Candidates from 15 films with (110) faces are calculated one by one with HSEsol in VASP until one has an ionisation energy of 4.23 eV within 0.20 eV. All crystal structures were relaxed beforehand with PBEsol.

From earlier calculations, the candidates have the following band gaps.

<table>
<tr><th>candidate</th><th>crystal structure</th><th>film</th><th>band gap (eV)</th></tr>
<tr><td>LaTaO4(110)</td><td>C2/m</td><td>7.7 Å</td><td>5.710</td></tr>
<tr><td>SiGe(110)</td><td>zinc blende</td><td>9.8 Å, H-capped</td><td>1.651</td></tr>
<tr><td>YScIn2N4(110)</td><td>–</td><td>9 Å, Y at the surface</td><td>0.649</td></tr>
<tr><td>MgZn2O3(110)</td><td>–</td><td>9 Å, Mg at the surface</td><td>2.328</td></tr>
<tr><td>SiO2(110)</td><td>I-42d</td><td>7.1 Å</td><td>5.331</td></tr>
<tr><td>ZnS(110)</td><td>–</td><td>10 Å, S at the surface</td><td>3.575</td></tr>
<tr><td>ScAlN2(110)</td><td>P4/mmm</td><td>8.6 Å</td><td>2.552</td></tr>
<tr><td>TiO2(110)</td><td>I4_1/amd</td><td>6.7 Å</td><td>3.681</td></tr>
<tr><td>Cd2Ge2BiAs3(110)</td><td>–</td><td>8 Å, Bi at the surface</td><td>0.848</td></tr>
<tr><td>GaAs(110)</td><td>zinc blende</td><td>4.0 Å</td><td>2.220</td></tr>
<tr><td>CsKSe(110)</td><td>half-Heusler</td><td>14.2 Å</td><td>2.425</td></tr>
<tr><td>Ga2BiSb(110)</td><td>–</td><td>9 Å, Sb at the surface</td><td>0.687</td></tr>
<tr><td>Pb2SeS(110)</td><td>P4/mmm</td><td>12.0 Å</td><td>1.383</td></tr>
<tr><td>MgSiAs2(110)</td><td>I-42d</td><td>10.5 Å</td><td>1.542</td></tr>
<tr><td>HfTiO4(110)</td><td>I4_1md</td><td>7.1 Å</td><td>4.177</td></tr>
</table>

For films with (110) faces, earlier results indicate that the ionisation energy is mostly higher where the band gap is larger. This guides the choice. First, LaTaO4(110) is calculated, giving 7.26 eV. This is too high, so a crystal with a smaller band gap follows: ScAlN2(110) (2.552 eV), which gives 4.32 eV. The search therefore ends here, with this crystal as the one sought.